### Screening films that contain aluminium for a wanted electron affinity

Out of 12 films that contain aluminium, which one has an electron affinity of 4.418 eV, to within 0.030 eV? I calculated the candidates one by one with PBEsol in PySCF 2.15.1. Earlier calculations give the band gap for every candidate, listed below.

| candidate | crystal structure | film | band gap (eV) |
|---|---|---|---|
| InAlSb2(11-20) | R3m | 9.0 Å | 0.687 |
| AlN(110) | zinc blende | 9.3 Å | 2.631 |
| AlB2Sb2As(11-20) | P3m1 | 7.6 Å | 0.394 |
| Al5SbAs4(100) | I-4m2 | 4.1 Å | 1.318 |
| Al2CS(11-20) | R3m | 6.9 Å | 1.049 |
| Al2SbP(11-20) | P3m1 | 6.1 Å | 0.402 |
| Al2TeC(11-20) | R3m | 3.6 Å | 1.398 |
| Al2InAs3(100) | I-4m2 | 8.2 Å | 0.932 |
| AlGaPN(11-20) | P3m1 | 6.9 Å | 1.499 |
| Al3Sb2P(100) | Cmc2_1 | 12.5 Å | 1.135 |
| Al3SbAs2(010) | Imm2 | 18.6 Å | 0.423 |
| AlBAs2(11-20) | R3m | 7.4 Å | 0.649 |

To choose the next candidate, it helps that for films that contain aluminium a larger band gap has mostly gone with a smaller electron affinity in earlier results.

The first candidate is AlBAs2(11-20), with an electron affinity of 4.327 eV.

This is too low. Going to a smaller band gap leads to Al3SbAs2(010), at 0.423 eV, which gives 4.282 eV.

The rule of thumb fails for Al3SbAs2(010), whose result is further off. The band gap is only part of the picture, so the search continues. Since the result is too low, I moved to a crystal with a smaller band gap, namely AlB2Sb2As(11-20) (0.394 eV), which gives 4.417 eV.

So this is the one, and the search ends after three runs.